## Determination of the strain along [111] under uniaxial stress at which BP (zinc blende) attains a target phonon-limited electron mobility at 300 K along the stress

It was to be determined at which strain along [111] under uniaxial stress the phonon-limited electron mobility at 300 K along the stress of BP (zinc blende) comes to 334.85 cm²/(V s) within 50.00 cm²/(V s). Calculations were performed with Quantum ESPRESSO 7.5 at the PBEsol level. The mobility also draws on other calculations: HSE06 bands from VASP, and GGA electron–phonon couplings from Quantum ESPRESSO. Runs are available at -3, -2, -1 and 0 % only.

Initially, 0 % was used, and 1400.19 cm²/(V s) was obtained. A value above the target was obtained in the first run, which used a setting at one end of the range. The search is therefore continued on the one remaining side, with -2 %. The result is 658.78 cm²/(V s). Drawing a straight line through the last two points yields about -2.9 % for the target. The next run was therefore performed at -3 %, giving 330.82 cm²/(V s). The tolerance is met, and the search is concluded with three runs in total.

The complete sequence of runs is given in the following table.

| strain (%) | phonon-limited electron mobility at 300 K along the stress (cm²/(V s)) |
|---|---|
| 0 | 1400.19 |
| -2 | 658.78 |
| -3 | 330.82 |